The question was which of 10 crystals of space group R-3m has a c-axis lattice thermal conductivity at 300 K of 35 W/(m K), within 1 W/(m K). I calculated the c-axis lattice thermal conductivity at 300 K one candidate at a time with PET-OMat-S in UPET. The table gives the mean atomic mass, known beforehand, for each candidate.

```
candidate  mean atomic mass (u)
MgSiN2                     20.1
MgSnN2                     42.8
BP                         20.9
KYO2                       40.0
Mg3Zn2O5                   28.4
GaAlN2                     31.2
RbBiSe2                   113.1
NaInO2                     42.5
LiScS2                     29.0
NaLaSe2                    80.0
```

For crystals of space group R-3m, previous results suggest that the mean atomic mass and the c-axis lattice thermal conductivity at 300 K mostly move in opposite directions. Candidates with a higher mean atomic mass should therefore have a lower c-axis lattice thermal conductivity at 300 K, and I chose on that basis. LiScS2 came first and gave 2 W/(m K). With the result too low, MgSiN2 came next because of its lower mean atomic mass (20.1 u). It gave 36 W/(m K). Since this is within the tolerance, this crystal is the answer, found after two runs.